The aim is to find, among 15 crystals that contain scandium, one with a volume per atom of 14.07 Å³ (tolerance 0.40 Å³). Each candidate is calculated in turn with PBEsol in the unnamed plane-wave code.

Mean atomic mass is available for all candidates beforehand:

```
candidate,mean atomic mass (u)
Sc2GeS (R-3m),49
Sc2PdPtSb2 (P-4m2),106
LuScZr2O7 (Imma),47
ScZn3C2 (P6/mmm),44
ScNiSb (half-Heusler),75
Sc6Ga2O (Fm-3m),47
ScAlCuAgS4 (I-4),46
ScAl2In3N6 (Cm),44
Sc6As2S (C2/m),50
LuScGe2O7 (C2),43
Sc2BiP (P6_3/mmc),82
ScBN2 (Cm),21
ScZrTaO6 (P4_2nm),46
Y2ScInF12 (I-42m),35
SrScC4 (C2/m),30
```

Previous results for crystals that contain scandium say that a higher mean atomic mass mostly means a larger volume per atom, at least within this group. The search relies on that. First candidate: Y2ScInF12, with a volume per atom of 18.72 Å³. Since the value is too high, a lower mean atomic mass is needed. ScBN2, with 21 u, gives 9.44 Å³. Fitting a line through the last two results gives a mean atomic mass of roughly 28 u. Of the remaining crystals, SrScC4 comes closest with 30 u, and gives 13.93 Å³. This crystal meets the target within the tolerance. Total: three runs.